Calculations with CHGNet 0.3.0 in the chgnet package were used to find the strain along [0001] under uniaxial stress at which FeRuBi2O6 (R3) attains a density of 8.555 g/cm³, within 0.008 g/cm³. The settings available for the runs are limited to -1.6, -0.8, 0, +0.8 and +1.6 %.

The search was begun at +0.8 %, where 8.479 g/cm³ was obtained. Because stretching a crystal usually lowers its density, a value that is too low indicates on which side the next setting should lie. Accordingly, 0 % was tried, with a result of 8.520 g/cm³. By a linear estimate, the target is reached at about −0.68 %. The run at the nearest setting, −0.8 %, yielded 8.555 g/cm³. As this falls within the tolerance, no further settings were examined.